At which biaxial strain in the (001) plane the Drude plasma energy of Rh (fcc) comes to 10.57 eV, within 0.01 eV, is settled here by calculations with r2SCAN in the unnamed code. Only the settings -3, -2, -1 and 0 % were available for the runs.

First, 0 % is tried, giving 10.28 eV. Because the opening run already used the outermost setting and came out too low, the search could move in one direction only. The next run used -1 %, with the result 10.44 eV. A straight line through the last two runs reaches the target at about -1.8 %. The nearest available setting is -2 %, and it gives 10.53 eV. The last step went the right way but not far enough, so the next run is at -3 %, further on. It gives 10.59 eV. No setting reaches the target. The neighbouring settings -3 % and -2 % give results on either side of 10.57 eV, but neither lies within the tolerance. The closer of the two is -3 %, with 10.59 eV. A straight line between the two results reaches the target at about -2.7 %.

In the table below, the runs described above appear in the order in which they were carried out.

| strain (%) | Drude plasma energy (eV) |
|---|---|
| 0 | 10.28 |
| -1 | 10.44 |
| -2 | 10.53 |
| -3 | 10.59 |